Finding the biaxial strain in the (010) plane that gives a target minimum direct gap for Na2Cu4S3 (C2/m)

For Na2Cu4S3 (C2/m), I searched for the biaxial strain in the (010) plane that gives a minimum direct gap of 0.815 eV within 0.020 eV, using HSE06 in the unnamed code. Structures were not relaxed at this level but taken from an r2SCAN relaxation. There are no runs outside -2.4, -1.2, 0, +1.2 and +2.4 %, so intermediate settings cannot be checked.

A first run at -1.2 % yields 0.907 eV.

The value is above target. To find the direction, a second run at 0 % gives 0.809 eV. The target was 0.815 eV, and this result is within the tolerance, which ends the search.